## Finding the thickness of a film with (110) faces that gives MgVO3 (Cmcm) a set mean nearest-neighbour distance

For MgVO3 (Cmcm), the thickness of a film with (110) faces that gives a mean nearest-neighbour distance of 1.773 Å, within 0.003 Å, is sought with HSE06 calculations in the unnamed plane-wave code. Runs can be made at 4.7, 9.3, 14 and 18.6 Å and at no other settings.

Run one: 14 Å, with 1.787 Å. This is above the target. To find the direction, a second run follows at 18.6 Å, giving 1.795 Å. Wrong direction. The next run, at 9.3 Å on the other side, gives 1.772 Å. That is close enough to 1.773 Å, within tolerance, so no further run is made.